Calculations with r2SCAN+D3(BJ) in the unnamed code are used to find, among 11 crystals that contain gallium, one whose bulk modulus equals 176.57 GPa within 7.00 GPa. One candidate is calculated at a time.

For reference, the mean nearest-neighbour distances of the candidates, taken from earlier calculations, are as follows.

| candidate | structure | mean nearest-neighbour distance (Å) |
|---|---|---|
| GaInN2 | R-3m | 2.1825 |
| Ga4Te3S | Cm | 2.4903 |
| GaInSb2 | R3m | 2.6906 |
| Sc3Zn2GaO8 | R-3m | 2.0126 |
| Ga4TeSeS2 | P3m1 | 2.4282 |
| GaSe | P-6m2 | 2.4429 |
| Sc2GaN3 | Immm | 2.1643 |
| ScZn2Ga3O8 | R-3m | 1.9830 |
| YScGaN3 | P3m1 | 2.2396 |
| GaInSb2 | P-4m2 | 2.7029 |
| GaS | R3m | 2.3256 |

The choice of candidate is guided by earlier results for crystals that contain gallium: where the mean nearest-neighbour distance is larger, the bulk modulus is mostly lower.

1. For GaInSb2 (P-4m2), the first crystal calculated, the bulk modulus is 49.16 GPa.
2. Too low, so the search moves to a smaller mean nearest-neighbour distance. GaS, with 2.3256 Å, gives 35.64 GPa.
3. Against the guiding tendency, the value for GaS is further from the target. The search continues, taking this into account, since the mean nearest-neighbour distance is not decisive on its own. Since the result is below target, ScZn2Ga3O8 is chosen for its smaller mean nearest-neighbour distance of 1.9830 Å. It gives 189.53 GPa.
4. On a straight line through the last two points, the target corresponds to a mean nearest-neighbour distance of approximately 2.0119 Å. The nearest remaining crystal, Sc3Zn2GaO8 (2.0126 Å), gives 173.85 GPa.

Sc3Zn2GaO8 gives 173.85 GPa, which meets the target of 176.57 GPa, after four runs.